**Which biaxial strain in the (0001) plane gives WMoN2 (P-6m2) the desired in-plane stress**

We ask at which biaxial strain in the (0001) plane the in-plane stress of WMoN2 (P-6m2) reaches −18.58 GPa, within 2.00 GPa. PBEsol calculations in Quantum ESPRESSO 7.5 answer this. Calculations are available only at -2.4, -1.2, +1.2 and +2.4 %.

At −1.2 %, the result is −7.84 GPa.

The value so far is too high. Since more stretching needs more tensile stress, the next run uses −2.4 %. It gives −17.41 GPa.

The tolerance is met, and the search ends here.